## Finding the pressure that gives SrCaZrHfO6 (F-43m) its wanted band gap

At which pressure does the band gap of SrCaZrHfO6 (F-43m) reach 4.155 eV, within 0.010 eV? Calculations with r2SCAN+rVV10 in VASP answer this. The crystal structures come from an earlier relaxation with r2SCAN. The available runs use 0, 3, 6 and 12 GPa, and nothing lies in between.

Starting at 0 GPa, we find 4.051 eV. The search starts at the end of the available range, but the value there is too low. As a result, every remaining candidate lies on one side, and 6 GPa comes next. It yields 4.120 eV.

The last step goes the right way but not far enough, so we move on to 12 GPa. It gives 4.178 eV. No available setting meets the target of 4.155 eV. The neighbouring settings 6 GPa and 12 GPa bracket it, yet both miss the tolerance. Of the two, 12 GPa comes closest at 4.178 eV, and a linear interpolation places the target near 9.6 GPa.